The aim is to find, by calculation with r2SCAN in the unnamed plane-wave code, the share of Ag replaced by Pt for which the mean nearest-neighbour distance of Al2AgAu (P-1) equals 2.5929 Å within 0.0050 Å. Calculations are available at 0, 25, 50, 75 and 100 % and at no other settings.

The first run, at 0 %, gives 2.6198 Å. The first run was placed at one end of the range of settings, and its result came out too high. Only settings on one side are left to try, so the search moves to 25 %, which gives 2.5898 Å. Here the result agrees with the target of 2.5929 Å to within the tolerance, and the search closes after two runs.